At which pressure does the lattice parameter a of Co3Ru3WMo (P-6m2) reach 5.314 Å, within 0.006 Å? Calculations with PBE in VASP answer this. The available settings are 0, 5, 10 and 20 GPa, and no others.

At 10 GPa, the first run gives 5.286 Å.

The value so far is too low. We know that pressure usually shortens the lattice parameters. So the next setting is 5 GPa. It gives 5.315 Å. This meets the target 5.314 Å. No further runs are needed.